Of 11 films that contain copper, I want the one whose electron affinity is 4.320 eV, within 0.080 eV. Calculations with PBEsol in the unnamed code are done for one candidate at a time. Earlier calculations already give the band gap for every candidate. These values are collected in the following table.

| candidate | crystal structure | film | band gap (eV) |
|---|---|---|---|
| CdCu2SiTe4(100) | I-42m | 15.2 Å | 0.620 |
| LiCuBrCl(11-20) | P3m1 | 3.9 Å | 2.523 |
| Ba2CuP2O8(001) | C2/m | 6.6 Å | 0.508 |
| GaCuSe2(110) | I-42d | 13.8 Å | 0.824 |
| Nb2Cu3O8(010) | P-1 | 4.8 Å | 0.324 |
| InCuO2(11-20) | R-3m | 8.3 Å | 0.296 |
| AlCuO2(10-10) | P6_3/mmc | 12.3 Å | 1.496 |
| Al2CuAgTe4(100) | I-42m | 12.1 Å | 0.401 |
| CaCu2S2(11-20) | P-3m1 | 3.8 Å | 1.519 |
| CuI(110) | zinc blende | 10.6 Å | 1.595 |
| Al2CuAsSe2(100) | I-4m2 | 3.9 Å | 0.899 |

For films that contain copper, those whose band gap is larger have mostly had an electron affinity that is smaller, according to earlier results. That guides which candidate comes next.

The first candidate is AlCuO2(10-10), and its electron affinity comes out as 3.397 eV.

That is too low, so the next candidate should have a smaller band gap: Al2CuAsSe2(100), with 0.899 eV. It gives 4.038 eV.

The last two results, on a straight line, call for a band gap near 0.636 eV. CdCu2SiTe4(100) comes closest with 0.620 eV and gives 4.611 eV.

A linear estimate from the last two results gives a band gap of about 0.762 eV. The closest remaining candidate is GaCuSe2(110) (0.824 eV). Its result is 4.249 eV.

With this, the crystal that meets the target of 4.320 eV is found, and the search ends.